# Selection by minimum direct gap within a set of crystals with the rock-salt structure

Among 11 crystals with the rock-salt structure, the crystal with a minimum direct gap of 6.377 eV, within 0.100 eV, was searched for by calculating candidates individually with G0W0@PBE in ABINIT. Prior to these calculations, all structures were relaxed with PBEsol.

The mean atomic mass, which is already known for every candidate, is listed below.

| candidate | mean atomic mass (u) |
|---|---|
| RbI | 106.2 |
| LiI | 66.9 |
| MgS | 28.2 |
| CsI | 129.9 |
| KCl | 37.3 |
| CaTe | 83.8 |
| CaO | 28.0 |
| BaTe | 132.5 |
| CaS | 36.1 |
| MgO | 20.2 |
| KBr | 59.5 |

For crystals with the rock-salt structure, previous calculations indicate that those with a higher mean atomic mass mostly have a smaller minimum direct gap, and the next candidate was chosen on this basis. For the first candidate, CaTe, the calculation gave 3.953 eV. To raise the value, a candidate with a lower mean atomic mass was selected. MgO, with 20.2 u, gave 7.158 eV. Fitting a straight line to the last two results suggests a mean atomic mass of roughly 35.7 u. CaS, at 36.1 u, is the closest of the candidates left and gave 5.023 eV. Joining the last two results by a straight line gives a mean atomic mass of approximately 26.0 u for the target. The candidate nearest to this, CaO (28.0 u), returned 6.364 eV. This crystal thus satisfies the target of 6.377 eV and concludes the search.